**Finding the pressure that gives MgZnSn2O6 (R3) a target band gap**

The aim was a band gap of 2.66 eV for MgZnSn2O6 (R3), to within 0.01 eV, by adjusting the pressure. The calculations used r2SCAN in VASP 6.6.1. Before these calculations, the structures were relaxed with a different method, PBEsol. It should be said that the calculations are restricted to 0, 2, 4, 6 and 8 GPa.

At 4 GPa, the calculation gives 2.73 eV.

Because the result is too high and the trend is not yet known, I ran a second calculation at 2 GPa. The result was 2.68 eV.

Going further in the same direction, at 0 GPa, the result was 2.62 eV.

Neither 0 GPa nor 2 GPa gives a result within the tolerance, although the target of 2.66 eV lies between their results and the two are neighbouring settings. The search therefore ends with no match. The better of the two is 2 GPa, at 2.68 eV, and a straight line between the results would meet the target near 1.3 GPa.